# Which strain along [111] under uniaxial stress brings HfNF (half-Heusler) to the target density?

This part looks for the strain along [111] under uniaxial stress that gives HfNF (half-Heusler) a density of 10.86 g/cm³, within 0.01 g/cm³. All runs use LDA in VASP. We can only run the calculation at -3.6, -2.4, -1.2 and 0 %.

To begin with, we calculate at 0 % and get 10.83 g/cm³. The value so far is too low. Since stretching a crystal usually lowers its density, the next setting to try is −1.2 %, which gave 10.86 g/cm³. This is close enough to the target of 10.86 g/cm³, and the search ends after two runs.